## Finding the biaxial strain in the (001) plane that gives Zr2HfTiO8 (P-1) a target volume per atom

We ask at which biaxial strain in the (001) plane the volume per atom of Zr2HfTiO8 (P-1) reaches 11.58 Å³, within 0.04 Å³, and answer with PBEsol calculations in VASP 6.6.1. Runs are available at -3, -1.5, 0, +1.5 and +3 % and at no other setting.

The first run, at 0 %, gives 12.02 Å³. It is known that stretching a crystal usually gives it more volume. As the present result is too high, the search continues with -3 % and finds 11.59 Å³. This is within the tolerance, so the search ends.